Search over biaxial strain in the (0001) plane for Cd2TeSe (P3m1): the density should come to 5.94 g/cm³ within 0.02 g/cm³. Calculations: bond-order, LAMMPS 22 Jul 2025. Runs are limited to -1.5, 0, +1.5 and +3 %.

At 0 % the calculation gives 5.84 g/cm³. Current value: too low. It is known that stretching a crystal usually lowers its density. This points to -1.5 % as the next setting, and it gives 5.95 g/cm³. This is within the tolerance, so the search ends.